Which of 8 films with (10-10) faces has a surface energy of 0.52 J/m², within 0.07 J/m², is determined with PBE in GPAW 26.7.0, the surface energy being calculated for one candidate at a time. Earlier calculations give the following values of the mean nearest-neighbour distance for the candidates.

| candidate | crystal structure | film | mean nearest-neighbour distance (Å) |
|---|---|---|---|
| ZnTe(10-10) | wurtzite | 7.5 Å | 2.596 |
| TaSiC2(10-10) | P6_3mc | 8.4 Å | 1.920 |
| NaS(10-10) | P-62m | 4.4 Å | 2.438 |
| CrTe(10-10) | NiAs type | 10.7 Å | 2.828 |
| AlN(10-10) | wurtzite | 13.5 Å | 1.864 |
| NbGaC2(10-10) | P6_3mc | 5.9 Å | 1.978 |
| Nb2C(10-10) | CdI2 type | 5.4 Å | 2.127 |
| TiCrS2(10-10) | P-3m1 | 5.9 Å | 2.398 |

Earlier results for films with (10-10) faces show that a larger mean nearest-neighbour distance mostly goes with a lower surface energy. This is used to guide the choice.

NbGaC2(10-10) is calculated first and yields 1.56 J/m².

Too high a value is obtained, so the search moves to a larger mean nearest-neighbour distance. For NaS(10-10), with 2.438 Å, the result is 0.38 J/m².

From a linear estimate through the last two results, the target corresponds to a mean nearest-neighbour distance of about 2.383 Å. The closest remaining candidate is TiCrS2(10-10), with 2.398 Å, which yields 0.56 J/m².

The target value of 0.52 J/m² is reached with this crystal, after three runs in total.